For Na2Be3S4 (P-6m2), the biaxial strain in the (0001) plane giving a band gap of 3.55 eV within 0.01 eV is located with HSE06@PBE calculations in GPAW 26.7.0. Before the calculations, each structure was relaxed with PBEsol. Runs exist for -1.2, 0, +1.2 and +2.4 % and for no other setting.

The first run, at 0 %, gives 3.46 eV. The value is too low. Since a single run gives no direction, a second run follows at -1.2 %, giving 3.41 eV. A straight line through the last two runs reaches the target at about +2.2 %. The nearest available setting, +2.4 %, gives 3.55 eV. This is within tolerance of the target, and the search ends.